For MgBi2O6 (P4_2/mnm), the share of Bi replaced by Sb is sought at which the formation energy equals -1.51 eV/atom within a tolerance of 0.03 eV/atom. The calculations are done with r2SCAN in the unnamed plane-wave code. Calculations can be carried out only at the following settings: 0, 25, 50, 75 and 100 %.

Starting at 0 %, the calculation gives -1.39 eV/atom.

The first run, at the extreme setting, gave a value that was too high, which leaves only one direction open. The run at 25 % comes next and yields -1.52 eV/atom. This is within the tolerance, and the search ends here.